This section asks which share of In replaced by Ga gives AlIn3O6 (R3) a bulk modulus of 164.55 GPa, within 1.00 GPa. Each run is a MACE-MPA-0 calculation in MACE. Runs can be carried out at 0, 33.3, 66.7 and 100 % but not in between or beyond these settings.

We start at 100 %, which gives 210.71 GPa. With the first run already at an end of the range and its value too high, there was just one direction left to go. Moving that way to 66.7 % gave 186.02 GPa. A linear estimate through the two most recent results points to about 38 %. At 33.3 %, the nearest setting available, we get 167.95 GPa. The last step went the right way but not far enough, so we continue to 0 %. It gives 165.05 GPa. This meets the tolerance, and the search ends here, having taken four runs in total.